This search looks for the pressure at which N (Pa-3) reaches a band gap of 7.593 eV, within 0.050 eV. I ran the calculations with r2SCAN+D3(BJ) in the unnamed plane-wave code. I can only run calculations at the following settings: 0, 1.5, 3 and 4.5 GPa.

At 4.5 GPa, the first result was 7.171 eV. Because the first result was too low at the extreme setting, only one side of the range is left to search. I took 1.5 GPa next and obtained 7.607 eV. The result lies within the tolerance of the target, so no further runs are needed. By interpolation between the runs, the value would equal 7.593 eV at about 1.60 GPa.